This search runs through 10 crystals of space group Pmm2 one at a time, calculating the maximum zone-centre phonon frequency without LO shift with MACE-MPA-0+D3(BJ) in MACE 0.3.16, until one gives 881.28 cm⁻¹ within 30.00 cm⁻¹. Known values of the mean nearest-neighbour distance, from previous calculations, for all candidates:

```
candidate   mean nearest-neighbour distance (Å)
ScNbPb2O6                                2.0630
MgSn3O4                                  2.1132
BeCd2HgTe4                               2.6403
Mg2ZrSiO6                                1.8541
La2HSe2I                                 2.6845
Li2TaNbO6                                1.9420
Ba2ScTaO6                                2.1731
BeCd2HgSe4                               2.4355
BeCd2HgS4                                2.3121
GaB3P2N2                                 1.5980
```

Earlier results for crystals of space group Pmm2 show that those with a larger mean nearest-neighbour distance mostly have a lower maximum zone-centre phonon frequency without LO shift. This guides the choice of candidates.

For ScNbPb2O6, the first candidate, the maximum zone-centre phonon frequency without LO shift is 708.88 cm⁻¹. Too low. A crystal with a smaller mean nearest-neighbour distance is chosen, Mg2ZrSiO6 (1.8541 Å), and gives 883.39 cm⁻¹. With this result inside the tolerance, the crystal is identified and the search is complete after two runs.